For MgSiO3 (P2_1/c), the strain along [100] under uniaxial stress is varied until the minimum direct gap comes to 4.56 eV, within 0.01 eV. The calculations use PBEsol in the unnamed code. Only the settings 0, +1.2, +2.4 and +3.6 % are available for runs.

Starting at 0 % gives 4.68 eV. The value from the first run, taken at a range limit, exceeds the target. The search continues on the one open side with +1.2 %, which gives 4.62 eV.

The last two results, joined by a straight line, reach the target at about +2.4 %. At +2.4 %, the nearest available setting, the result is 4.56 eV. This is within the tolerance, and the search ends after three runs.